Here the aim was a maximum zone-centre phonon frequency without LO shift of 102.63 cm⁻¹, within 20.00 cm⁻¹, among 8 crystals of two elements. Each candidate was calculated in turn at the RPBE level in SIESTA 5.4.2.

Below, the candidates are listed together with their mean nearest-neighbour distance, taken from earlier calculations.

| candidate | structure | mean nearest-neighbour distance (Å) |
|---|---|---|
| InS | rock salt | 2.8973 |
| TiN | rock salt | 2.1383 |
| SiO2 | I4_1/amd | 1.7768 |
| ZrN | rock salt | 2.3121 |
| CoF2 | rutile | 2.0694 |
| HfN | rock salt | 2.2884 |
| SrAl4 | I4/mmm | 2.8208 |
| ZrH2 | I4/mmm | 2.0965 |

Earlier results for crystals of two elements show that those with a larger mean nearest-neighbour distance mostly have a lower maximum zone-centre phonon frequency without LO shift, and this trend guided the choice of candidates. For CoF2, the first candidate, the calculated maximum zone-centre phonon frequency without LO shift is 436.04 cm⁻¹. With the value above the target, we turned to ZrN, whose mean nearest-neighbour distance is larger at 2.3121 Å, giving 464.75 cm⁻¹. This step, to ZrN, went against the rule of thumb, indicating that the mean nearest-neighbour distance alone does not decide. The search was continued. Next, SrAl4 was chosen for its larger mean nearest-neighbour distance of 2.8208 Å, since the previous value was too high. It yields 357.12 cm⁻¹. Being too high, the value calls for a larger mean nearest-neighbour distance. For InS, with 2.8973 Å, the result is 105.08 cm⁻¹. No other candidates were needed, because this crystal meets the target of 102.63 cm⁻¹ within the tolerance.